We look for a crystal with a mean nearest-neighbour distance of 2.765 Å, within 0.020 Å. There are 10 crystals that contain sulfur to choose from. Each candidate is calculated on its own, with MACE-MPA-0+D3(BJ) in MACE 0.3.16. The table below lists the known mean atomic mass of each candidate.

| candidate | structure | mean atomic mass (u) |
|---|---|---|
| HfPtSe2S2 | Pm | 99 |
| NaTlS2 | R-3m | 73 |
| SnS2 | P4_2/nmc | 61 |
| HfS3 | P2_1/m | 69 |
| WSeS | P6_3mc | 98 |
| GaInS2 | P-6m2 | 62 |
| Zn4SeS3 | Cm | 55 |
| Sn3Se4S2 | Cm | 82 |
| AgGaS2 | I-42d | 60 |
| ZnPb2Te2S | P3m1 | 128 |

Earlier results for crystals that contain sulfur show a pattern. Those with a higher mean atomic mass mostly have a larger mean nearest-neighbour distance. This guides our choice.

For WSeS, the first candidate, the mean nearest-neighbour distance is 2.453 Å.

Too low. We move to a higher mean atomic mass and choose ZnPb2Te2S, whose mean atomic mass is 128 u. The result is 2.778 Å.

This matches the target of 2.765 Å. The search ends here.